Here the question is which of 10 crystals that contain arsenic reaches a volume per atom of 31.7 Å³, give or take 0.6 Å³. The volume per atom is computed for one candidate at a time, with r2SCAN in VASP. The table gives the known mean atomic mass of every candidate.

```
candidate     structure  mean atomic mass (u)
GaIn3Sb3As         Pmm2                106.80
GaBAsP             P3m1                 46.61
Ga2InBi2As           Cm                124.52
Zn3As2             Ia-3                 69.20
La4AsN3           Pm-3m                 84.07
RbSn2As3O12         R-3                 41.09
AlGaIn2SbAs3       Pmm2                 84.11
AlIn2SbAs2        I-4m2                 88.04
Al5InSb2As4          Pm                 66.08
Ga2In3AsN4         Imm2                 61.49
```

The choice is guided by earlier results for crystals that contain arsenic, in which a higher mean atomic mass mostly goes with a larger volume per atom.

The first candidate is RbSn2As3O12, and its volume per atom comes out as 14.7 Å³.

The result is too low. Going to a higher mean atomic mass leads us to GaIn3Sb3As (mean atomic mass 106.80 u), with a result of 32.0 Å³.

This crystal therefore meets the target of 31.7 Å³, and the search is complete.